The goal is a crystal with an energy above the bulk of 0.38 J/m², within 0.01 J/m². The candidates are 9 single layers that contain iodine. We compute them one after another with r2SCAN+D3(BJ) in VASP 6.6.1.

Earlier calculations give the mean nearest-neighbour distance of each candidate, as listed below.

```
candidate  mean nearest-neighbour distance (Å)
ZrIN                                     2.420
Cd2I3Cl                                  2.874
NbI2O                                    2.334
BiSbS2I2                                 2.736
MgI2                                     2.922
MoPI                                     2.556
SnPbI6                                   2.933
YSbI6                                    3.030
YCI                                      2.251
```

Among single layers that contain iodine, those with a larger mean nearest-neighbour distance mostly have a lower energy above the bulk, according to earlier results. The search uses this trend.

We compute SnPbI6 first and obtain 0.18 J/m².

The result is too low. We therefore pick a crystal with a smaller mean nearest-neighbour distance: BiSbS2I2, at 2.736 Å. It gives 0.38 J/m².

The search is complete after two runs, as this crystal meets the target within the tolerance.